**Selecting one of the crystals of space group Pm by its effective electron mass**

In this section, 12 crystals of space group Pm were searched for one with an effective electron mass of 0.25 mₑ to within 0.04 mₑ. The runs were made one after another with PBE in Quantum ESPRESSO 7.5.

Earlier calculations had already given the band gap for every candidate. These values are collected below.

\begin{tabular}{lr}
\hline
candidate & band gap (eV) \\
\hline
TiSnPb2O6 & 1.9 \\
La2YScO6 & 3.5 \\
GeSn2C3N8 & 0.7 \\
Hf3Si3N8 & 2.1 \\
MgZn2CdSn2O8 & 1.0 \\
CsTl3Pb4Br12 & 2.7 \\
Ti2SnPb3O9 & 2.1 \\
Al8As7P & 1.4 \\
Ge3Sn3N8 & 0.6 \\
KNaH2S2 & 2.9 \\
Sr2Al3InS8 & 3.0 \\
ZrSiGe3SnN8 & 1.4 \\
\hline
\end{tabular}

Previous results had indicated that, among crystals of space group Pm, a larger band gap usually meant a larger effective electron mass, and candidates were chosen with this in view.

The search began with Sr2Al3InS8, which gave 1.28 mₑ.

Since the result was too high, the search moved to GeSn2C3N8, a crystal with a smaller band gap of 0.7 eV. Its value was 0.23 mₑ.

This crystal matched the target, and the search was complete after two runs.